Using PBEsol+SOC in VASP, we calculate the maximum atomic orbital moment of 12 crystals that contain vanadium one at a time until one lies within 0.002 μB of 0.050 μB. All structures had been relaxed beforehand with r2SCAN.

The table below lists the maximum atomic spin moment of each candidate from earlier calculations.

| candidate | structure | max. spin moment of an atom (μB) |
|---|---|---|
| VO2 | rutile | 1.03 |
| HfV3Co4 | Im-3m | 1.08 |
| Ca2VO4 | I4/mmm | 0.70 |
| VCo2SiGe | Cmcm | 0.79 |
| VPt | CsCl type | 1.55 |
| HfNbV2N4 | P4/mmm | 0.97 |
| VO2 | P4_2/mnm | 1.03 |
| HfVCo2 | P4/mmm | 1.12 |
| VAu3 | P4/mmm | 1.56 |
| ZrVO4 | Pc | 0.97 |
| VCdO3 | I4/mcm | 0.21 |
| VCo | CsCl type | 1.21 |

Earlier results for crystals that contain vanadium show that those with a larger maximum atomic spin moment mostly have a larger maximum atomic orbital moment. This guides the choice of the next candidate.

The search begins with VCdO3, which gives 0.004 μB.

Since the value is below the target, the next choice is VCo, whose maximum atomic spin moment is larger at 1.21 μB. The result is 0.040 μB.

The last two results, joined by a straight line, point to a maximum atomic spin moment near 1.49 μB. Running VPt, whose maximum atomic spin moment of 1.55 μB is the nearest among those left, gives 0.078 μB.

This search ends after three runs with no match for the target of 0.050 μB. By the search rule, the maximum atomic spin moment of the wanted crystal should lie between 1.21 μB and 1.55 μB. No candidate left on the list has a maximum atomic spin moment there. The best result so far was that of VCo, at 0.040 μB.